### Target transverse strain of ScAl2InN4 (I-4): determination of the strain along [001] under uniaxial stress

Target: a transverse strain of 0.963 % for ScAl2InN4 (I-4), within 0.090 %, set by strain along [001] under uniaxial stress. Runs use PBEsol in VASP 6.6.1. The choice of setting is restricted to -2.4, -1.2, +1.2 and +2.4 %.

At +2.4 %, the first result is -0.902 %. So far the value is too low, and a crystal that is stretched in one direction usually shrinks across it. This points to -1.2 %, which gives 0.470 %.

A straight line through the last two runs reaches the target at about -2.5 %. The nearest available setting, -2.4 %, gives 0.949 %. The target 0.963 % is met within the tolerance, which ends the search after three runs.

The following table collects each run described, in chronological order.

```
strain (%),transverse strain (%)
2.4,-0.902
-1.2,0.470
-2.4,0.949
```